# Looking through crystals of space group C2/m for a target value of effective hole mass

Question: which of 8 crystals of space group C2/m has an effective hole mass of 1.6 mₑ, within 0.1 mₑ? The effective hole mass is calculated for one candidate at a time, with PBE in Quantum ESPRESSO. The table below gives the band gap of the candidates as found in earlier calculations.

```
candidate,band gap (eV)
MgBiSbSe4,1.02
ZrHfGe2O8,1.42
Sc4GaN5,0.48
RbKLa2S4,2.67
Si3CO8,3.16
YSc2Al2N5,0.65
NaCrO2,1.58
Rb2MoO4,4.35
```

Among crystals of space group C2/m, a larger band gap mostly goes with a larger effective hole mass, according to earlier results. The choice follows this.

1. The first calculation, for RbKLa2S4, gives 0.8 mₑ.
2. The result lies below the target. The next candidate therefore has a larger band gap: Si3CO8, at 3.16 eV, which gives 1.6 mₑ.

This crystal fits the target, and the search ends after two runs.